Among 9 crystals that contain silicon, I searched for one with a minimum direct gap within 0.1 eV of 2.7 eV, calculating the candidates one at a time with PBE in ABINIT. For the structures I relied on a prior relaxation with PBEsol. Below, each candidate is listed with its known mean atomic mass.

```json
[
  {"candidate": "Si3Ge3N8", "structure": "Pm", "mean atomic mass (u)": 30},
  {"candidate": "Si4SnC5", "structure": "I-4m2", "mean atomic mass (u)": 29},
  {"candidate": "Zr2SiGeO8", "structure": "I-4", "mean atomic mass (u)": 34},
  {"candidate": "Hf3Si3N8", "structure": "Pm", "mean atomic mass (u)": 52},
  {"candidate": "SiC", "structure": "zinc blende", "mean atomic mass (u)": 20},
  {"candidate": "Si3N4", "structure": "P31c", "mean atomic mass (u)": 20},
  {"candidate": "FeSi", "structure": "P2_13", "mean atomic mass (u)": 42},
  {"candidate": "CaLi2SiO4", "structure": "I-42m", "mean atomic mass (u)": 18},
  {"candidate": "SnSiO4", "structure": "C2/c", "mean atomic mass (u)": 35}
]
```

For crystals that contain silicon, earlier results indicate that a higher mean atomic mass mostly goes with a smaller value of minimum direct gap, and I chose the candidates with this in mind. I started with Si3N4, which gives 4.8 eV. The result lies above the target, so the next candidate was Zr2SiGeO8, with a higher mean atomic mass of 34 u. Its result is 4.3 eV. Too high, so I looked for a higher mean atomic mass and took FeSi (42 u). The result is 0.2 eV. A straight line through the last two results puts the target at a mean atomic mass of about 37 u. Of the remaining candidates, SnSiO4 comes nearest, at 35 u. It gives 2.7 eV. I therefore take this crystal as the answer to the search, after four runs in total.